# Matching a target maximum gap near the Fermi level within point defects in crystals that contain sulfur

Among 11 point defects in crystals that contain sulfur we look for a crystal whose maximum gap near the Fermi level is 0.828 eV to within 0.050 eV. Each candidate is calculated separately with PBE, using CP2K 2026.2.

For each candidate, the table lists the change in volume per atom obtained in earlier calculations.

```
candidate  crystal structure                                                              defect  change in volume (%)
LiGaS2                 P-3m1                                          Br-doped, cell of 36 atoms                 2.081
HfSn3S8                 R-3m                                                            6.25% Cl                 1.414
PbSbS2Br                C2/m                                          Cl-doped, cell of 30 atoms                 2.380
ZrSO                  P4/nmm                                          Se-doped, cell of 24 atoms                 1.204
Ge3TeSeS                  Cm                                           P-doped, cell of 24 atoms                -3.063
Cd3SeS2                 P3m1                                                            16.7% As                -0.101
PbS                   I4/mmm  P-doped, −0.5% biaxial strain in the (001) plane, cell of 32 atoms                -0.290
NaLuS2                  R-3m                                           K-doped, cell of 28 atoms                 2.347
SnPbSeS                  R3m                                                             14.3% N                -1.720
Pb2SeS                  R-3m                   14.3% P, +1.5% biaxial strain in the (0001) plane                -0.244
CdZnS2                 P-4m2                                          Au-doped, cell of 32 atoms                -0.903
```

The choice is guided by a trend seen in earlier results for point defects in crystals that contain sulfur: where the change in volume per atom is larger, the maximum gap near the Fermi level is mostly larger.

The calculation for Cl-doped PbSbS2Br, the first candidate, gives a maximum gap near the Fermi level of 0.985 eV. The last value is too high. Choosing a smaller change in volume per atom leads to Br-doped LiGaS2, with a change in volume per atom of 2.081 %, which gives 1.425 eV. The result for Br-doped LiGaS2 departs from the expected trend and takes the value away from the target, so the change in volume per atom cannot be all that matters. The search continues. Since the value exceeds the target, we turn to a crystal with a smaller change in volume per atom, Cd3SeS2 with 16.7% As (-0.101 %). Its result is 0.340 eV. The last two points, taken on a straight line, give about 0.880 % as the change in volume per atom for the target. The nearest remaining crystal is Se-doped ZrSO, at 1.204 %, and it yields 0.803 eV. Since this value is within the tolerance of the target, the crystal is the one sought, found after four runs.